At which pressure does the lattice parameter c of MgRuP2 (R3m) reach 19.489 Å, within 0.020 Å? We answer this with PBE calculations in Quantum ESPRESSO. The choice is restricted to the settings 0, 1, 2, 3 and 4 GPa, since runs are possible at these values only.

Our first run is at 0 GPa and gives 19.732 Å. So far the value is too high. Since pressure usually shortens the lattice parameters, the next run moves to the side that this points to, with 2 GPa, and gives 19.574 Å. A linear estimate from the last two results puts the target near 3.1 GPa. We therefore run at 3 GPa, the closest available setting, and obtain 19.499 Å. Since this lies within the tolerance, no further runs are needed.